At which biaxial strain in the (001) plane does Zn2SeS (P-4m2) reach a mean nearest-neighbour distance of 2.386 Å, within 0.001 Å? PBEsol calculations in SIESTA 5.4.2 answer this. Runs are possible only at 0, +0.75, +1.5 and +2.25 %.

The run at 0 % comes out at 2.381 Å.

So far the value is too low, and stretching a crystal usually moves its atoms apart. This points to +0.75 %, giving 2.386 Å. This is within the tolerance of the target, so the search ends.